Which of the crystals of three elements has the wanted formation energy

We search among 11 crystals of three elements for one with a formation energy of -2.16 eV/atom within 0.07 eV/atom, computing one candidate after the other with PBE+U in VASP 6.6.1.

For each candidate, the mean atomic mass is already known:

| candidate | structure | mean atomic mass (u) |
|---|---|---|
| Li6Cr2O7 | P2_1/c | 17 |
| Gd2Cd8Ag3 | I-42m | 118 |
| GdPt3Ge | P4/nmm | 163 |
| CoHg4O5 | C2/m | 94 |
| Mn2SeO5 | C2/m | 34 |
| Na2Co2O3 | P2_1/c | 30 |
| MnRh2O4 | spinel | 46 |
| Mn2GeO4 | P2_12_12_1 | 35 |
| LiVF4 | P2_1/c | 22 |
| LiV8O13 | P1 | 28 |
| Cr2AgO4 | spinel | 39 |

We let earlier results guide the choice: for crystals of three elements, the formation energy is mostly higher where the mean atomic mass is higher.

The search begins with Cr2AgO4 and obtains -1.77 eV/atom. That is too high, so we take a crystal with a lower mean atomic mass: Li6Cr2O7, with 17 u. It gives -2.20 eV/atom. The result satisfies the target -2.16 eV/atom, so the search ends here. It takes two runs.